### Finding a crystal with a wanted ionisation energy among films with (100) faces

There are 15 films with (100) faces to choose from, and the one wanted has an ionisation energy of 7.616 eV, to within 0.200 eV. Its ionisation energy is found by calculations with PBE in CP2K 2026.2, done for one candidate after another. A separate method, PBEsol, was used to relax the crystal structures before these calculations were made.

For each candidate, the band gap has been calculated before, and the values are given in the table below.

| candidate | crystal structure | film | band gap (eV) |
|---|---|---|---|
| Li2ScInO4(100) | I-4m2 | 10.6 Å | 2.628 |
| AgBiTeO(100) | P4/nmm | 4.1 Å | 0.518 |
| Sc2AlIn2N5(100) | – | 9 Å, Al at the surface | 0.232 |
| Sr2HfSnO6(100) | I4/m | 11.4 Å | 2.643 |
| Pb6TeSe2S3(100) | C2/m | 19.2 Å | 0.250 |
| ZrHfO4(100) | I-4m2 | 6.0 Å | 3.680 |
| Ga5SbAs2P2(100) | I-4m2 | 4.0 Å | 0.784 |
| YSc4N5(100) | C2/m | 18.6 Å | 0.260 |
| BaMgGe(100) | P4/nmm | 4.6 Å | 0.267 |
| AlGa2Bi3(100) | I-4m2 | 9.0 Å | 0.171 |
| HfGeO4(100) | Cmmm | 13.0 Å | 1.098 |
| YSc2InN4(100) | I-4m2 | 6.9 Å | 0.893 |
| Sc5InN6(100) | C2/m | 9.5 Å | 0.592 |
| TiO2(100) | rutile | 9.2 Å | 2.358 |
| HfTiO4(100) | Pmn2_1 | 5.8 Å | 4.110 |

Among films with (100) faces, a larger band gap has mostly been found together with a higher ionisation energy in earlier results, so this helped decide which candidate to try next.

1. The first calculation is for BaMgGe(100) and gives 2.029 eV.
2. The value is too low. The next choice is therefore HfTiO4(100), which has a larger band gap of 4.110 eV, and its result is 7.691 eV.

Since this lies within the tolerance, this crystal is the one being searched for.